Which of 16 crystals of space group C2/m that contain platinum has a maximum zone-centre phonon frequency without LO shift of 244 cm⁻¹, within 5 cm⁻¹? The maximum zone-centre phonon frequency without LO shift is calculated for one candidate at a time with EAM in LAMMPS. Earlier calculations give the following bulk moduli for the candidates.

| candidate | bulk modulus (GPa) |
|---|---|
| Fe9CoPt2 | 221 |
| FeCo6Pt7 | 233 |
| FeCo2Pt | 184 |
| PdPt4 | 283 |
| Pd2Pt3 | 278 |
| Co2NiPt | 194 |
| Cu5Pt | 141 |
| Fe4NiPd2Pt | 158 |
| Ni2PdPt | 197 |
| Co4NiPt2 | 191 |
| Fe3Ni8Pt | 172 |
| CuAu2Pt3 | 224 |
| Al2Cu2Pt | 122 |
| NiCu2Pt | 179 |
| CoNi6Pt7 | 217 |
| Ni8Pd3Pt | 174 |

Among crystals of space group C2/m that contain platinum, a higher bulk modulus has mostly gone with a lower maximum zone-centre phonon frequency without LO shift in earlier results. The choice of candidates follows this rule.

1. Calculation begins with FeCo2Pt, whose maximum zone-centre phonon frequency without LO shift is 285 cm⁻¹.
2. The value is too high. CuAu2Pt3 is calculated next, because its bulk modulus of 224 GPa is higher. The result is 194 cm⁻¹.
3. A straight line through the last two results puts the target at a bulk modulus of about 202 GPa. Of those left, Ni2PdPt comes nearest (197 GPa) and gives 264 cm⁻¹.
4. To lower the result, CoNi6Pt7, with a higher bulk modulus of 217 GPa, is calculated next: 245 cm⁻¹.

The search ends here, as this crystal fulfils the requirement.